# Finding the biaxial strain in the (010) plane that gives Ti2W3 (Fmmm) a chosen volume per atom

For Ti2W3 (Fmmm), the volume per atom should reach 15.896 Å³, within 0.020 Å³. The task is to find the biaxial strain in the (010) plane at which this happens. Each run is an r2SCAN calculation in VASP 6.6.1. The calculations can only be done at -2.25, -1.5, -0.75 and 0 %.

The first run, at -1.5 %, gives 15.784 Å³. So far the result is too low. Since stretching a crystal usually gives it more volume, the next setting should be -0.75 %. The run with -0.75 % gives 15.909 Å³. This result is within the tolerance of the target. The search ends here. Between the runs, an interpolation puts exactly 15.896 Å³ at about -0.828 %.